Calculations with PBEsol in Quantum ESPRESSO determine at which share of Mg replaced by Zn the density of MgGeO3 (C2/c) reaches 5.504 g/cm³ within 0.060 g/cm³. Runs exist for 0, 25, 50, 75 and 100 % and for no other setting.

A first run at 75 % gives 5.254 g/cm³. This falls short of the target, and a single point does not show which way to move. A run at 25 % gives 4.700 g/cm³.

From a straight line through the last two results, the target lies at about 98 %. We run at 100 %, the nearest setting available, and obtain 5.537 g/cm³. This meets the target within tolerance, which ends the search.